Problem: which of the 10 crystals of space group Fm-3m has a shear modulus of 10 GPa, to within 2 GPa? The shear modulus is calculated with PET-OMat-S in UPET, one candidate at a time. From earlier calculations, the volumes per atom of the candidates are as follows.

```
candidate	volume per atom (Å³)
HfCoF6	16.62
Cs2NaCoF6	16.88
AuPt7	15.84
AgPt7	15.74
Li6VBr8	22.29
Ta3Nb	18.27
Cs2InAgBr6	35.24
KBaTa2O6	13.59
VAu7	17.74
CuPt7	15.17
```

We are guided by earlier results for crystals of space group Fm-3m: where the volume per atom is larger, the shear modulus is mostly lower. Candidate 1 is VAu7, with a shear modulus of 16 GPa. Too high, so Ta3Nb is tried next, with its larger volume per atom of 18.27 Å³. Result: 27 GPa. Against expectation, Ta3Nb moved away from the target. The volume per atom is therefore not decisive on its own. The search continues. Since the value exceeds the target, we choose a larger volume per atom: Li6VBr8 (22.29 Å³), which gives 13 GPa. Too high. We therefore take Cs2InAgBr6, whose volume per atom is larger (35.24 Å³), and obtain 9 GPa. This is the crystal we were looking for, so the search ends here.